Target: a volume per atom of 14.35 Å³ for Ru3Mo (P-6m2), within 0.01 Å³. The setting varied is strain along [11-20] under uniaxial stress, and the volume per atom is calculated with PET-OMat-S using UPET 0.3.1. Only the following settings can be checked: -1.5, 0, +1.5 and +3 %.

First, at 0 %: 14.26 Å³. So far the value is too low, and stretching a crystal usually gives it more volume. On that basis +3 % is next. Outcome: 14.43 Å³.

The next setting comes from a straight line through the last two runs, which hits the target at roughly +1.6 %. Nearest available is +1.5 %, with 14.35 Å³. The result meets the target (14.35 Å³) within tolerance. Search complete.